The aim is to find the thickness of a film with (010) faces that brings the mean nearest-neighbour distance of MgZn2O3 (Imm2) to 1.9731 Å, within a tolerance of 0.0030 Å. The calculations are carried out with SevenNet-l3i5 in SevenNet 0.13.0. It should be recorded that runs were possible at 4.9, 9.8, 14.7 and 19.6 Å and at no other settings.

A first calculation was made at 4.9 Å. It gave 1.9093 Å.

Since the first run already sat at the end of the range and fell short of the target, the only settings left to test are on the opposite side. Setting 14.7 Å was taken next and gave 1.9652 Å.

The direction was correct but the step too small. Continuing to 19.6 Å gave 1.9724 Å.

The result agrees with the target of 1.9731 Å within the tolerance, so no further runs are needed. The search took three runs.